Selecting from films with (001) faces a crystal of given electron affinity

The question here is which of 9 films with (001) faces has an electron affinity of 1.3 eV, within 0.1 eV. The electron affinity is calculated with r2SCAN in VASP, for one candidate at a time. It should be said that the structures were not relaxed in these calculations but had been relaxed beforehand with PBEsol. As a starting point, the following table lists the band gap for each candidate, as known from earlier calculations.

```
candidate      crystal structure                     film  band gap (eV)
CaCl2(001)                     –  10 Å, Ca at the surface          5.760
KCl(001)               rock salt                   12.5 Å          5.813
Si3Ge(001)                  P2/m         13.4 Å, H-capped          0.873
CaSe(001)              rock salt                    8.8 Å          2.656
Mg6SiGe2(001)               Immm                   20.2 Å          0.509
NaCl(001)                      –  14 Å, Na at the surface          5.940
Hf2SeO3(001)                   –  10 Å, Se at the surface          2.573
MnWO4(001)                  P2/c                    7.5 Å          1.316
HfO2(001)               I4_1/amd                    7.8 Å          4.284
```

Earlier results for films with (001) faces show that those with a larger band gap mostly have a smaller electron affinity. This guides the choice among the candidates. We begin with KCl(001), for which the calculation gives 0.7 eV. To raise the result, a crystal with a smaller band gap is chosen, namely HfO2(001) at 4.284 eV, and it yields 1.9 eV. This is too high, so a crystal with a larger band gap comes next: CaCl2(001), whose band gap is 5.760 eV. It gives 1.3 eV. This meets the target 1.3 eV within the tolerance, and the search among the crystals concludes after three runs.